For PbTe (rock salt), we searched for the share of Pb replaced by Hg yielding a bulk modulus of 37.16 GPa within 0.40 GPa, with each run calculated at the PET-OMat-S level in UPET 0.3.1. Runs can be carried out only at 0, 25, 50, 75 and 100 %, with no intermediate settings.

A first calculation at 50 % gives a value of 41.56 GPa. As the value exceeds the target and one run alone gives no indication of direction, we tried 0 % next and obtained 37.32 GPa. Since this is within the tolerance, the search is complete after two runs.